We want to find the biaxial strain in the (010) plane at which HfNbCo4Si4 (Cmmm) has a density of states near the Fermi level of 0.614 states/eV per atom, allowing a tolerance of 0.010 states/eV per atom. The calculations use PBE+SOC in VASP 6.6.1. Before these calculations, all structures were relaxed with PBE. The available settings for this search are 0, +0.8, +1.6 and +2.4 %, so the answer has to be taken from these alone.

We begin at 0 %, which yields 0.506 states/eV per atom. Since the value from the first run is too low and that run already used the end of the range, every remaining candidate lies on one side. The next candidate, +0.8 %, gives 0.543 states/eV per atom. Based on a linear estimate through the last two runs, the target should lie at about +2.34 %. At +2.4 %, the nearest available setting, the result is 0.637 states/eV per atom. The values at +0.8 % and +2.4 % lie on opposite sides of the target, so +1.6 % is chosen next. The result is 0.588 states/eV per atom. No setting among those available is within the tolerance. The results for the neighbouring settings +1.6 % and +2.4 % enclose the target of 0.614 states/eV per atom, and the nearer one is +2.4 % with 0.637 states/eV per atom. If the result varies linearly between them, the target corresponds to about +2.02 %.